Which of 10 crystals of two elements has a minimum direct gap of 5.3 eV, within 0.2 eV? I calculate the minimum direct gap candidate by candidate with HSE06 in VASP.

Known values of the mean nearest-neighbour distance, from earlier calculations, for each candidate:

| candidate | mean nearest-neighbour distance (Å) |
|---|---|
| FeSi (P2_13) | 2.240 |
| GeO2 (I-42d) | 1.737 |
| SiGe (P-3m1) | 2.384 |
| ZrO2 (fluorite) | 2.196 |
| GeSe2 (P3_121) | 2.374 |
| ZnO (wurtzite) | 1.983 |
| Al2Ru (Fddd) | 2.559 |
| SiO2 (P2_1) | 1.605 |
| BeTe (zinc blende) | 2.437 |
| SnS2 (I-42d) | 2.401 |

I guide the choice by a trend seen in earlier results for crystals of two elements: those with a larger mean nearest-neighbour distance mostly have a smaller minimum direct gap.

I begin with GeO2 and obtain a minimum direct gap of 6.0 eV. The last value is too high. I continue with ZrO2, whose mean nearest-neighbour distance of 2.196 Å is larger, and get 5.4 eV. This is the crystal sought. The search is complete.